This section identifies which of 12 crystals of space group I4_1/amd has an electronic permittivity of 6.7, within 0.1. The electronic permittivity is calculated for one candidate at a time with PBEsol in VASP 6.6.1. Each candidate's band gap has been determined in earlier calculations. The values are as follows.

```
candidate,band gap (eV)
SrCu2O2,1.758
HfSiO4,5.324
YVO4,2.884
ScAgO2,0.227
MgWO4,4.364
LiYO2,4.312
LaVO4,3.000
ZrSiO4,4.693
LiInO2,1.921
ZrO2,3.890
LiGaO2,3.316
LiAlO2,5.979
```

Earlier results for crystals of space group I4_1/amd show that those with a larger band gap mostly have a lower electronic permittivity. This trend guides the choice of candidates.

The search begins with ZrO2, whose electronic permittivity comes out as 4.5. The value lies below the target. The search therefore moves to SrCu2O2, with a smaller band gap of 1.758 eV, and obtains 6.2. Since the result is too low, ScAgO2 is chosen next for its smaller band gap (0.227 eV). Its calculation yields 6.7. This crystal is therefore the one sought, and the search ends.